# Matching a target band gap within a set of crystals of space group C2

In this example we have 10 crystals of space group C2 and want to find one whose band gap is 4.33 eV, within 0.20 eV. The band gap is calculated for one candidate at a time, using HSE03 in the unnamed plane-wave code. It is important to know that the atomic positions and cell shapes came from an earlier relaxation with PBEsol.

To guide the search, we use the mean atomic mass, which is already known for every candidate and is listed in the following table.

```
candidate,mean atomic mass (u)
Si3Ge3N8,29.59
Ge3CO8,29.82
Si3CO8,18.69
NaCuH2O2,20.09
Sn3CO8,41.34
YScF6,30.98
Na8Ti3SnO12,26.59
LuScSi2O7,35.28
AlGa3In2As6,76.28
Al3GaIn2As6,69.15
```

Earlier work on crystals of space group C2 shows a trend that helps here, since a higher mean atomic mass tends to come with a smaller band gap. Following this trend, we can pick the next candidate more sensibly.

For Sn3CO8, the first candidate, the result is 2.54 eV. To bring the value up toward the target, we pick a crystal with a lower mean atomic mass, namely Si3Ge3N8 with 29.59 u. It yields 4.24 eV. So this is the crystal we were looking for, with a result close enough to 4.33 eV. The search took two runs.